# Crystals that contain lutetium: picking a crystal by its mean nearest-neighbour distance

The search covers 11 crystals that contain lutetium. The goal is a mean nearest-neighbour distance of 2.02 Å within 0.02 Å, calculated for each candidate in turn with MACE-MPA-0+D3(BJ) in MACE. You start from the known mean atomic masses of the candidates, listed below.

```
candidate,mean atomic mass (u)
LuYGa2O6 (I-42m),50
Lu3TaO7 (Cmmm),74
LuNbSi2O8 (I-4m2),38
LuPO4 (I4_1/amd),45
LuAlO3 (P2_1/m),50
LuYAl2O6 (I-42m),41
Lu2MgS4 (spinel),72
LuSc2N3 (Immm),51
LuYIn2O6 (I-42m),59
LaLuSc2O6 (R3),50
LuYAl2O6 (Imm2),41
```

For crystals that contain lutetium, previous calculations show that mean atomic mass and mean nearest-neighbour distance mostly rise together. A higher mean atomic mass thus points to a larger mean nearest-neighbour distance, and we choose accordingly.

For Lu2MgS4, the first candidate, you obtain 2.51 Å.

That is too high, so the next candidate has a lower mean atomic mass: LuPO4, with 45 u. It gives 1.67 Å.

From a linear estimate, the target sits at a mean atomic mass of about 56 u. LuYIn2O6, with 59 u, is the nearest candidate left and gives 2.15 Å.

Joining the last two results by a straight line, you expect the target at a mean atomic mass of about 55 u. You pick LuSc2N3, at 51 u, and get 2.25 Å.

The rule of thumb fails for LuSc2N3, whose result lies further from the target. Other factors besides the mean atomic mass matter, and the search continues. Since the value exceeds the target, LuYGa2O6 comes next, with a lower mean atomic mass of 50 u. It gives 2.02 Å.

The value is close enough to 2.02 Å, so this crystal is the answer.